At which strain along [001] under uniaxial stress does the maximum zone-centre phonon frequency without LO shift of Co2SiGe (P2_1) reach 427.69 cm⁻¹, within 0.60 cm⁻¹? Calculations with PBEsol in the unnamed code answer this. Calculations can be run only at the settings -1.2, 0, +1.2 and +2.4 %, so the answer has to be taken from among these values.

A first run is made at 0 %. It gives 422.01 cm⁻¹.

The value is too low, but one run alone does not show the direction. A run at +1.2 % follows and gives 418.14 cm⁻¹.

Following a straight line through the last two runs, the target lies near -1.8 %. The next run uses -1.2 %, the nearest setting, and gives 427.36 cm⁻¹.

This meets the target of 427.69 cm⁻¹ within the tolerance, and no further runs are needed.